# Search over biaxial strain in its plane for a target mean nearest-neighbour distance in Sn2SeS3 (single layer)

At which biaxial strain in its plane does Sn2SeS3 (single layer) attain a mean nearest-neighbour distance of 2.592 Å, within 0.001 Å? The question was addressed by a series of PBEsol calculations in VASP. Calculations are available only at 0, +1, +2 and +3 %.

The first setting tested was +2 %, giving 2.611 Å.

Because stretching a crystal usually moves its atoms apart, a result that is too high indicates on which side the next setting lies. 0 % was therefore run, giving 2.592 Å.

This is within the tolerance of the target, and the search was ended after two runs.